Problem: find the biaxial strain in the (001) plane at which the strain normal to the plane of AlPt3 (Cu3Au type) reaches -1.53 % within 0.20 %. The strain normal to the plane is calculated with PET-OMat-S in UPET. The set of permitted settings is restricted to -1.6, -0.8, +0.8 and +1.6 %.

A first calculation at +0.8 % returns -1.03 %. The current result is too high, and a crystal that is stretched in a plane usually gets thinner across it. The search therefore moves to +1.6 %. Result: -2.04 %. No available setting meets the tolerance. The target -1.53 % lies between the results for +0.8 % and +1.6 %, which are neighbouring settings, but neither result is close enough. The closer of the two is +0.8 %, with -1.03 %. Linear interpolation between the two results reaches the target at about +1.20 %.